At which thickness of a film with (110) faces does PbS (rock salt) reach an electron affinity of 3.092 eV, within 0.030 eV? We answer this with PBEsol calculations in VASP. The available settings are 4.2, 8.3, 12.5 and 16.7 Å, and runs are limited to these.

At 16.7 Å, the first result is 3.741 eV. Since the opening run used a limiting setting and its value was too high, only one side is left to try. Running 8.3 Å next gives 3.386 eV. The step went the right way but not far enough, so we go on to 4.2 Å. It gives 3.099 eV. Since this falls within the tolerance, no further run is needed.